Among 9 crystals that contain oxygen, we look for one with a minimum direct gap of 2.5 eV, within 0.1 eV. The minimum direct gap is calculated for one candidate at a time with WC in ABINIT 10.8.3. These calculations start from structures that had already been relaxed, using HSE06 rather than the method applied here.

The following table shows the mean atomic mass of each candidate, a property available before the search begins.

```
candidate,structure,mean atomic mass (u)
SrCu2O2,I4_1/amd,49
SiO2,P4_12_12,20
Nb2MoO8,Cmm2,37
SrSnO3,Imma,51
HfO2,P4_2/nmc,70
Si2N2O,Cmc2_1,20
WO3,P6/mmm,58
CaO,rock salt,28
GaCuO2,R-3m,41
```

Earlier results for crystals that contain oxygen show that those with a higher mean atomic mass mostly have a smaller minimum direct gap. This trend guides the choice among the candidates.

The calculation for WO3, the first candidate, gives 1.4 eV.

The last result lies below the target, which calls for a lower mean atomic mass. The candidate SrCu2O2, at 49 u, yields 1.8 eV.

Following a straight line through the latest pair of results gives a mean atomic mass of about 33 u. At 37 u, Nb2MoO8 is the closest candidate left, and it gives 1.9 eV.

Since the value falls short, the search moves to CaO, whose mean atomic mass of 28 u is lower. It gives 3.9 eV.

That is where the search ends without a match. Judging by the results so far and the rule that guided the search, the crystal we are after should have a mean atomic mass between 28 u and 37 u, yet none of the candidates not yet tried falls in that range. The closest result, 1.9 eV, came from Nb2MoO8.